For ReTcB4 (C2/m), the biaxial strain in the (001) plane is to be found at which the mean nearest-neighbour distance comes to 1.9572 Å ± 0.0010 Å. Each setting is calculated with PBEsol in VASP. We can perform runs at -1.5, -0.75, 0, +0.75 and +1.5 %, but at no other settings.

At 0 %, the starting point, the calculation gives 1.9463 Å.

The value so far is too low. Since stretching a crystal usually moves its atoms apart, the next run moves to +1.5 %, which gives 1.9567 Å.

With this the target of 1.9572 Å is met within the tolerance, and the search is complete.